Finding the biaxial strain in the (010) plane that sets the minimum direct gap of GeSnSe2 (Pmn2_1)

This search finds the biaxial strain in the (010) plane for which the minimum direct gap of GeSnSe2 (Pmn2_1) equals 0.806 eV within 0.010 eV. Calculations: rev-vdW-DF2, VASP. The available settings are 0, +1.2, +2.4 and +3.6 %. No other settings can be run.

At 0 %, the first run gives 0.781 eV.

After a first run at the end of the range that came out too low, only one direction is left. +2.4 % gives 0.876 eV.

The target lies between the results at 0 % and +2.4 %. So we try +1.2 %, between them. It gives 0.847 eV.

No setting meets the target. 0 % and +1.2 % are neighbours, and the target of 0.806 eV lies between their results. Neither is within the tolerance. The closest is 0 %, with 0.781 eV. A straight line between the two reaches 0.806 eV at about +0.5 %.